To find where the surface energy of FeNi (P4/mmm) equals 1.62 J/m² within 0.01 J/m², we vary the thickness of a film with (110) faces and calculate each setting with CHGNet 0.3.0 in the chgnet package. We compute this quantity only at 3.5, 5.2, 7 and 8.7 Å.

We start at 8.7 Å and obtain 1.36 J/m². The search starts at one end of the range, where the value turns out too low. The remaining settings all lie on one side, and the run with 5.2 Å returns 1.50 J/m². We continue in the same direction to 3.5 Å, because the last step did not go far enough, and obtain 1.62 J/m². With this value inside the tolerance around the target of 1.62 J/m², the search concludes.